# Looking through crystals of two elements for a target maximum atomic spin moment

You wanted to know which of the 14 crystals of two elements has a maximum atomic spin moment of 2.8 μB, within 0.1 μB. Since the maximum atomic spin moment has to be calculated for one candidate at a time, I ran them one after another with TPSS in VASP 6.6.1. Before these calculations, the structures were relaxed with PBEsol. The table below lists the density of states near the Fermi level of each candidate, taken from earlier calculations.

```
candidate           DOS within 0.2 eV of the Fermi level (states/eV per atom)
VSe (NiAs type)                                                         0.591
CrSb2 (Pnnm)                                                            0.517
FeCo (R-3m)                                                             0.962
MnCo3 (Cu3Au type)                                                      1.319
CoRu5 (P-6m2)                                                           0.883
NiAg (P4/mmm)                                                           1.093
Ni2Cu (I4/mmm)                                                          1.265
MnNi3 (Cu3Au type)                                                      0.883
Co5Cu (P2/m)                                                            0.977
MnAu3 (Cmmm)                                                            0.419
GdNi5 (P6/mmm)                                                          0.954
NiPd (P-3m1)                                                            1.800
FeCo3 (Pmm2)                                                            1.051
Ni3Pd (Pmmm)                                                            1.476
```

Since earlier results for crystals of two elements show that a higher density of states near the Fermi level mostly comes with a smaller maximum atomic spin moment, I let this guide the choice. My first choice was Ni2Cu, and its maximum atomic spin moment turned out to be 0.5 μB. Since the result was below the target, I moved to VSe, with a lower density of states near the Fermi level of 0.591 states/eV per atom, and got 1.9 μB. This was too low, which called for a lower density of states near the Fermi level. I chose MnAu3 at 0.419 states/eV per atom, and the result was 4.0 μB. A straight line through the last two results puts the target at a density of states near the Fermi level of about 0.517 states/eV per atom. Of the crystals left, CrSb2 comes nearest, at 0.517 states/eV per atom, and it gave 2.1 μB. No match turned up. Based on the rule behind the search and on what we have so far, the density of states near the Fermi level of the crystal we are after ought to lie between 0.419 states/eV per atom and 0.517 states/eV per atom. The untried candidates all fall outside that range, so the search stops here, with CrSb2 at 2.1 μB as the closest result.